Which of 14 crystals that contain barium has a volume per atom of 43.201 Å³, within 0.400 Å³? We calculate the volume per atom for one candidate at a time, with PBEsol in VASP.

Each candidate's mean atomic mass is known in advance. It is listed below.

```
candidate            mean atomic mass (u)
Ba2Sc4ZrTiO12 (Pm)                   39.3
BaCaScTaO6 (F-43m)                   49.9
Ba2TiPbO6 (P4/mmm)                   62.6
Ba2TaGaO6 (Fm-3m)                    62.1
Ba3ZrTi2O9 (P4/mmm)                  49.5
Ba3ZrTi2S9 (P4mm)                    59.2
BaTi2SnO7 (Imma)                     42.2
Cs2Ba2BrCl5 (Cmmm)                   79.8
Ba2CuCl2O2 (I4/mmm)                  63.0
Ba2BiPO6 (Fm-3m)                     61.1
Ba2TaSbO6 (R-3)                      67.3
Ba2SrHf2TiO9 (Cmmm)                  60.7
BaSrTi2O6 (Cm)                       41.7
BaHf2PbO6 (Pmm2)                     79.8
```

Earlier results hold a useful hint for crystals that contain barium. Those with a higher mean atomic mass tend to have a larger volume per atom. So the mean atomic mass guides the search.

The search begins with Ba2TiPbO6, which gives 14.120 Å³.

The value is below the target. Next comes Cs2Ba2BrCl5, whose mean atomic mass is higher at 79.8 u. The result is 43.202 Å³.

So this is the crystal we were looking for.